### Screening crystals that contain selenium for a specified density

Which of 11 crystals that contain selenium has a density of 5.58 g/cm³, within 0.08 g/cm³? The density is calculated for one candidate at a time with HSE12 in the unnamed plane-wave code.

The mean atomic mass of each candidate is already known and is listed below.

| candidate | mean atomic mass (u) |
|---|---|
| Cu3AsSe4 (P-43m) | 73 |
| Cu3AsSe3S (R3m) | 67 |
| MgSe (rock salt) | 52 |
| Mg6TeSe5 (C2/m) | 56 |
| TeSe3 (R-3c) | 91 |
| Cu3AsSeS3 (R3m) | 55 |
| PbSe (rock salt) | 143 |
| Mg3Te2Se (Immm) | 68 |
| CuAgHgSnSe4 (I-4) | 101 |
| Mg6Te5Se (C2/m) | 72 |
| Cu3AsSe2S2 (Cmm2) | 61 |

The choice follows a trend seen in earlier results for crystals that contain selenium: where the mean atomic mass is higher, the density is mostly higher.

Run 1 is MgSe. Its density is 4.21 g/cm³.

To bring the value up, TeSe3 is taken next, with a higher mean atomic mass of 91 u. It gives 6.29 g/cm³.

From the last two points, a linear estimate points to a mean atomic mass of roughly 78 u. Cu3AsSe4, with 73 u, is the nearest candidate left. Its result is 5.60 g/cm³.

The target value 5.58 g/cm³ is met by this crystal, and the search stops.